Among 9 crystals of two elements, we look for an effective hole mass of 0.33 mₑ, within 0.02 mₑ. Calculations with TASK in GPAW handle one candidate at a time. A separate method, PBEsol, was used to relax the structures first. Previous work has computed the minimum direct gap for each candidate. The table collects these values.

```
candidate    structure  minimum direct gap (eV)
InN           wurtzite                    0.498
AlN           wurtzite                    5.796
BAs        zinc blende                    3.491
Li3P          P6_3/mmc                    3.200
BN            wurtzite                    9.786
ZnS        zinc blende                    3.892
GaP           wurtzite                    2.347
GaN           wurtzite                    3.142
MgS          rock salt                    6.539
```

Earlier results for crystals of two elements show a pattern. Those with a larger minimum direct gap mostly have a larger effective hole mass. That helps steer the search.

First up is GaN, with a result of 0.46 mₑ. That is too high, so the next candidate should have a smaller minimum direct gap. The choice is GaP, whose minimum direct gap is 2.347 eV. It gives 0.32 mₑ. That makes this crystal the answer. It took two runs to find it.